Which of 16 crystals of 5 elements has a mean nearest-neighbour distance of 2.458 Å, within 0.030 Å? We calculate the mean nearest-neighbour distance one candidate at a time with PBE in SIESTA.

The table gives the known mean atomic mass of every candidate.

| candidate | structure | mean atomic mass (u) |
|---|---|---|
| Al5Ni2CuPtIr | Cm | 70 |
| Cu2As2TeSe2S3 | Cm | 66 |
| Mg4Hf2SiSnN8 | P1 | 45 |
| NiPd2PtSiGe3 | Pm | 89 |
| Bi2Sb2PClO4 | Cm | 79 |
| SrLi2TaNbS7 | Cmmm | 50 |
| In3CuAu2PdSn | Pm | 128 |
| SrZrSnPbO6 | P4/mmm | 60 |
| Hf4ZnAl2Ga4Ag | P-1 | 102 |
| ZrHfCo4Si3Ge | Amm2 | 66 |
| Co3Ni3Sn4TeS3 | Cm | 75 |
| TaNb2VAs2P2 | Pmn2_1 | 79 |
| AlNi2Cu2IrMo2 | Pmmm | 82 |
| BaSrMgWO6 | F-43m | 53 |
| CoNiPdRuSi8 | Cm | 46 |
| SiGeSnPbO8 | P2 | 46 |

Among crystals of 5 elements, a higher mean atomic mass has mostly gone with a larger mean nearest-neighbour distance in earlier results, and this guides the search.

1. The calculation begins with SiGeSnPbO8 and yields 1.919 Å.
2. Too low. A higher mean atomic mass is needed, so NiPd2PtSiGe3 (mean atomic mass 89 u) is calculated, giving 2.457 Å.

This is the crystal sought, found after two runs.